The goal is a mean nearest-neighbour distance of 2.7328 Å for ZrSi (NiAs type), give or take 0.0010 Å. The question is what biaxial strain in the (0001) plane gets there. We use PBEsol calculations in Quantum ESPRESSO 7.5 to find out. Runs were possible at a fixed set of settings only. These were -1.6, -0.8, 0, +0.8 and +1.6 %.

We start at -0.8 %. The result is 2.7201 Å. The search tries +0.8 % next and gets 2.7323 Å. The reason for this choice is simple. The value was too low, and stretching a crystal usually moves its atoms apart. The value is within the tolerance. No further runs are needed.